Goal: find a crystal among 12 crystals that contain nitrogen with a minimum direct gap of 4.353 eV ± 0.100 eV. Each candidate gets its own TASK run in GPAW 26.7.0. These runs start from structures that r2SCAN had already relaxed. Each candidate's mean atomic mass is already available. The list:

```
candidate,structure,mean atomic mass (u)
YGaIn2N4,Pm,55.5
AlN,wurtzite,20.5
Y2AlN3,Immm,41.1
GaN,wurtzite,41.9
Sr2HgN2,I4/mmm,80.8
Sc2AlN3,Immm,26.5
Ca2H3NO6,P-62m,16.1
GeN2,Pa-3,33.5
Ba2SiGeN4,I-4,53.9
ScN,P6_3/mmc,29.5
In2BN3,P6_3mc,47.1
HfZnN2,R-3m,68.0
```

Among crystals that contain nitrogen, a higher mean atomic mass has mostly gone with a smaller minimum direct gap in earlier results, so the search uses that as a guide.

Sr2HgN2 goes first and comes out at 1.759 eV.

The result is below the target, so the next candidate should have a lower mean atomic mass. GaN has 41.9 u and comes out at 3.091 eV.

That's too low, so next is a crystal with a lower mean atomic mass: Sc2AlN3, at 26.5 u. It gives 2.477 eV.

Against the rule of thumb, Sc2AlN3 moved away from the target. Mean atomic mass is a guide, not the whole story. To raise the result, the search moves to a lower mean atomic mass with Ca2H3NO6 (16.1 u), which gives 4.416 eV.

That is the one. Finished after four runs.